Calculations with HSE06@PBE (GPAW) were used to establish which biaxial strain in its plane brings the electron affinity of InS (single layer) to 4.37 eV, with a tolerance of 0.04 eV. The geometries used here come from an earlier relaxation with PBEsol. Runs are restricted to 0, +1.5, +3 and +6 %.

A value of 4.15 eV is obtained in the first run, at 0 %. The first run was made at one end of the available range, and its result was too low. Only settings on one side of it therefore remain, and the next run uses +3 %, which gives 4.53 eV.

From a straight line through the two most recent results, the target should be met at roughly +1.7 %. At +1.5 %, the nearest available setting, the result is 4.34 eV. Since this is within the tolerance, no further runs are needed, and the search is complete after three runs.